Target ionisation energy in films with (11-20) faces

Which of 13 films with (11-20) faces has an ionisation energy of 4.483 eV, within 0.060 eV? We calculate the ionisation energy for one candidate at a time with LDA in VASP. Before these calculations, all structures had been relaxed with PBE.

Earlier calculations give the band gap of every candidate. The values are listed below.

```
candidate	crystal structure	film	band gap (eV)
Ge(11-20)	R-3	12.5 Å, H-capped	0.2
AlGa2In2P5(11-20)	R3m	8.0 Å	1.3
GaIn2SbAs2(11-20)	P3m1	6.6 Å	0.3
AlIn2As3(11-20)	P3m1	4.3 Å	1.6
LiBC(11-20)	P6_3/mmc	6.9 Å	1.0
ZnHgSe2(11-20)	P3m1	4.2 Å	1.9
Pb3SeS2(11-20)	P-3m1	8.6 Å	1.2
Mg2AsI(11-20)	R3m	4.4 Å	1.8
Cs2RbTlI4(11-20)	–	11 Å, Tl at the surface	3.3
MgSiO3(11-20)	R3c	4.9 Å	3.1
Al3Ga2SbAs4(11-20)	R3m	8.3 Å	0.9
Ge2Sn(11-20)	P-3m1	8.6 Å, H-capped	0.5
TiSi3C4(11-20)	P3m1	7.8 Å	0.7
```

In earlier results for films with (11-20) faces, the band gap and the ionisation energy mostly rise together. A larger band gap points to a higher ionisation energy. This guides the search.

Candidate 1 is Mg2AsI(11-20), with a result of 5.434 eV.

Too high. We pick a candidate with a smaller band gap, GaIn2SbAs2(11-20) (0.3 eV). The result is 5.038 eV.

This is too high. So a crystal with a smaller band gap is next: Ge(11-20), with 0.2 eV. It gives 4.502 eV.

This crystal is the match. The search took three runs.